## Setting the density of TaNbP2 (P-6m2) by biaxial strain in the (0001) plane

For TaNbP2 (P-6m2), which biaxial strain in the (0001) plane gives a density of 8.494 g/cm³ within 0.010 g/cm³? Calculations with PET-OMat-S in UPET answer this. We can run at 0, +0.75, +1.5 and +2.25 % and at no other setting.

The first run is at 0 %. It gives 8.674 g/cm³. It is known that stretching a crystal usually lowers its density. The value is too high, so +1.5 % is the next setting. It gives 8.493 g/cm³.

This falls within the tolerance, and the search is done. By interpolation, the setting for exactly 8.494 g/cm³ is about +1.492 %.